We calculate the band gap of 9 crystals of space group C2/m one by one with G0W0@HSE06 in VASP 6.6.1 until one lands within 0.100 eV of 2.393 eV. These calculations use structures previously relaxed with HSE06. The following table gives the mean atomic mass of every candidate.

| candidate | mean atomic mass (u) |
|---|---|
| ScAlIn2O6 | 39.8 |
| Y2ScAlO6 | 34.6 |
| KTlO | 86.5 |
| ZrHf2TiO8 | 52.0 |
| NbAlO4 | 30.6 |
| Ba2TaBiO6 | 76.1 |
| La2ScAlO6 | 44.6 |
| ScAlGa2O6 | 30.7 |
| Ta2O5 | 63.1 |

Within crystals of space group C2/m, a higher mean atomic mass mostly means a smaller band gap, as earlier results show. This trend steers the selection.

The first calculation, for NbAlO4, returns a band gap of 6.202 eV. That is too high, so the next candidate has a higher mean atomic mass: Ba2TaBiO6, at 76.1 u. It gives 3.842 eV. Above target. Next comes KTlO, with a higher mean atomic mass (86.5 u), and the result is 2.398 eV. This crystal fits the target of 2.393 eV, and the search stops here.